Choosing a crystal with a set band gap from a group of crystals of three elements

Among 11 crystals of three elements, the aim was to find one with a band gap of 2.5 eV, within 0.1 eV. Each candidate was calculated separately with GLLB-SC in GPAW. The crystal structures used here had been relaxed beforehand with PBE. The known mean atomic mass of the candidates is listed in the next table.

```
candidate	structure	mean atomic mass (u)
MgZn3O4	I-42m	35.56
Li3PS4	I-42m	22.50
CaSnO3	cubic perovskite	41.36
InOF	Fddd	49.94
BaTiO3	Amm2	46.64
YInN2	I4_1/amd	57.94
HgCdTe2	P1	142.05
Mg2GeSe4	I-4	62.45
K2PtC2	P-3m1	59.46
ZnCd2S3	I-4m2	64.40
K6ZnTe4	P6_3mc	73.67
```

The choice was guided by earlier results for crystals of three elements, in which a higher mean atomic mass was mostly found together with a smaller band gap. The first candidate was CaSnO3, with a calculated band gap of 3.5 eV. To bring the value down, a candidate with a higher mean atomic mass was needed. The choice was ZnCd2S3, at 64.40 u, and its result was 2.5 eV. ZnCd2S3 met the target with 2.5 eV, after two runs.